Which shear strain between [1-100] and [0001] gives Sc3Al2N5 (R-3m) the wanted mean nearest-neighbour distance

At which shear strain between [1-100] and [0001] does Sc3Al2N5 (R-3m) have a mean nearest-neighbour distance of 2.12 Å, within 0.01 Å? The calculations below, done with PET-OMat-S in UPET, answer this. The setup allows runs at 0, +1.5, +3 and +4.5 % and at no other settings.

At 0 %, the first run gives 2.15 Å. With the first run at the limit of the range giving a value that was too high, every remaining setting lies on one side of it. Next in line was +1.5 %, which gave 2.14 Å. A linear estimate through the last two runs gives about +4.5 %. +4.5 % is the nearest setting there, with 2.10 Å. The last two runs give a linear estimate of about +3.0 %. The next run is at +3 %, the nearest setting, and gives 2.12 Å. This lies within the tolerance of the target, which ends the search.